Which of the crystals of three elements reaches the wanted transverse speed of sound?

Which of 10 crystals of three elements has a transverse speed of sound of 1.868 km/s, within 0.070 km/s? We calculate the transverse speed of sound one candidate at a time with SevenNet-0+D3(BJ) in SevenNet 0.13.0.

We start from the mean atomic mass, already known for all candidates:

```
candidate         structure  mean atomic mass (u)
Hf3TiSe8                 P1                   101
In2BiAs               P-4m2                   128
MgZr2O5                Cmcm                    36
BaHfS3     cubic perovskite                    82
ScInO3                  R3m                    42
AlGaSe3                  Cm                    67
ZnCd2O3              Cmc2_1                    56
AlInO3                  R3c                    38
ScIn3O6               P-3m1                    49
TiNiSn         half-Heusler                    75
```

Among crystals of three elements, a higher mean atomic mass mostly goes with a lower transverse speed of sound, according to earlier results. This guides which candidate we try.

For ScIn3O6, the first candidate, we get 2.814 km/s. This is too high, so we move to a crystal with a higher mean atomic mass: BaHfS3, with 82 u. It gives 2.485 km/s. The result is too high. Next comes Hf3TiSe8, whose mean atomic mass is higher at 101 u, and it yields 1.829 km/s. That hits the target: Hf3TiSe8 gives 1.829 km/s, and the search ends after three runs.